Task: find the share of Nb replaced by V at which the mean nearest-neighbour distance of NbC (rock salt) reaches 2.06 Å, within 0.01 Å. Calculations with PBEsol in Quantum ESPRESSO answer this. At 0, 33.3, 66.7 and 100 % a run is possible, and at no other setting.

At 33.3 %, the first result is 2.15 Å. That is too high. One run cannot show which way to go, so a second one follows at 0 %. It gives 2.22 Å. From the last two runs, a linear estimate gives roughly 76 %. 66.7 % is the nearest setting on offer, and it yields 2.08 Å. The change helped but did not suffice. At 100 %, further along, the value is 2.06 Å. Here the search ends, since the result is within the tolerance.

All runs described above are listed below in the order they were made.

```
share replaced (%)  mean nearest-neighbour distance (Å)
33.3                                               2.15
0                                                  2.22
66.7                                               2.08
100                                                2.06
```